Among 9 crystals of space group C2/c that contain oxygen, the search looks for one with a minimum direct gap of 1.0 eV (within 0.1 eV). Each candidate is calculated separately with r2SCAN in VASP 6.6.1. For each candidate, the volume per atom is already known from previous calculations. These values are listed below.

| candidate | volume per atom (Å³) |
|---|---|
| CdSi2SnO6 | 12.857 |
| Cu2PbO2 | 15.069 |
| Si2SnO6 | 12.159 |
| Ge2SnO6 | 13.335 |
| LuTaO4 | 11.918 |
| VAg3O4 | 14.452 |
| NaCaBO3 | 12.204 |
| Si2GeO6 | 10.860 |
| TiSi2O6 | 11.664 |

Within crystals of space group C2/c that contain oxygen, previous results show an opposite trend between the two properties: as the volume per atom increases, the minimum direct gap mostly decreases. The next candidate is chosen with this in mind.

First, Si2GeO6 is calculated. Its minimum direct gap is 4.6 eV.

The last result is too high, so a crystal with a larger volume per atom is next: VAg3O4, whose volume per atom is 14.452 Å³. It gives 1.4 eV.

A linear estimate from the last two results places the target near a volume per atom of 14.901 Å³. The closest remaining candidate is Cu2PbO2, at 15.069 Å³. It gives 1.0 eV.

With this result the search is complete. It took three runs in total.